Finding a target in-plane stress for MoTeS (P-3m1) by varying the biaxial strain in the (0001) plane

Here we search for the biaxial strain in the (0001) plane that gives MoTeS (P-3m1) an in-plane stress of 5.53 GPa, with a tolerance of 0.60 GPa, by running PBE+D3(BJ) calculations in VASP 6.6.1. Runs are available at -3, -1.5, +1.5 and +3 % and at no other settings.

The first run, at +1.5 %, gives 2.97 GPa.

Our current value is too low. Because more stretching needs more tensile stress, the next run uses +3 %, and the result is 5.43 GPa.

At +3 % we get 5.43 GPa, which meets the target. The search needed two runs.